Going through crystals of four elements to match a band gap

The goal is to find, among 10 crystals of four elements, one with a band gap of 2.145 eV to within 0.100 eV. We compute the band gap candidate by candidate, using r2SCAN in VASP 6.6.1. Before any of these calculations, the crystal structures had been relaxed with PBE, which is another method. For every candidate, we already know the mean atomic mass, listed here:

| candidate | structure | mean atomic mass (u) |
|---|---|---|
| Al2Ru3W3Si | P-6 | 104.1 |
| Al2NiAgSn2 | P-6m2 | 76.3 |
| SrCaSn2O6 | P4/mmm | 46.1 |
| TaBi2SbO8 | Immm | 70.7 |
| Cd5HgSe4S2 | P3m1 | 95.2 |
| Li3Al2GaO6 | P31m | 20.0 |
| LaYTa2O8 | P1 | 59.8 |
| HfSi2GeO8 | C2 | 36.3 |
| ScZnInO4 | R3m | 41.3 |
| Si2GeSnO8 | P1 | 31.3 |

We can lean on earlier results here. For crystals of four elements, a higher mean atomic mass mostly comes with a smaller band gap.

The first candidate is TaBi2SbO8, and it gives 0.603 eV.

The result lies below the target. The next candidate therefore has a lower mean atomic mass, namely SrCaSn2O6 at 46.1 u, and gives 1.918 eV.

Drawing a straight line through these two points, the target falls near a mean atomic mass of 41.9 u. Closest among the remaining crystals is ScZnInO4 (41.3 u), which gives 2.174 eV.

Here we have it: this crystal is the one we wanted.